# The band gap of MoSe2 (P6_3/mmc) as a function of number of layers

The goal is a band gap of 1.7 eV for MoSe2 (P6_3/mmc), within 0.1 eV. We vary the number of layers and calculate with r2SCAN in VASP. All geometries had been optimized with PBE+D3(BJ) before this work. Calculations are available only at 1, 2, 3 and 5 layers.

The search begins at 3 layers, with a result of 1.0 eV. This falls short of the target. A single run gives no direction. At 2 layers, the result is 1.2 eV. This moves toward the target but falls short. At 1 layer, further on, the result is 1.7 eV. The result lies within the tolerance. The search ends after three runs.